Search among crystals of space group I4/mmm for a crystal with a specified transverse speed of sound

We searched 13 crystals of space group I4/mmm for a crystal whose transverse speed of sound equals 3.63 km/s to within 0.10 km/s, calculating one candidate at a time with HSE06 in the unnamed code. Earlier calculations had given the mean nearest-neighbour distance of every candidate. These values are collected in the following table.

| candidate | mean nearest-neighbour distance (Å) |
|---|---|
| InNi3 | 2.5729 |
| NbAl5Ir2 | 2.5857 |
| Al4Co2AgRu | 2.4678 |
| V2Al | 2.5481 |
| Pt3Re | 2.7283 |
| Mn2Al | 2.3754 |
| V2Ga | 2.5460 |
| Al4Co2RhRu | 2.4966 |
| Ti3VC4 | 2.1168 |
| V2In | 2.6120 |
| Zr2N2O | 2.0339 |
| NbAl5Ni2 | 2.4819 |
| Zr3C2N | 2.3130 |

Earlier results for crystals of space group I4/mmm had shown a tendency for those with a larger mean nearest-neighbour distance to have a lower transverse speed of sound, and the search made use of this.

Starting with Al4Co2RhRu, we obtained 4.40 km/s.

The result was too high, so a crystal with a larger mean nearest-neighbour distance was chosen next: V2In, with a mean nearest-neighbour distance of 2.6120 Å. It gave 3.55 km/s.

This matched the target of 3.63 km/s within the tolerance, so this crystal was the one being looked for.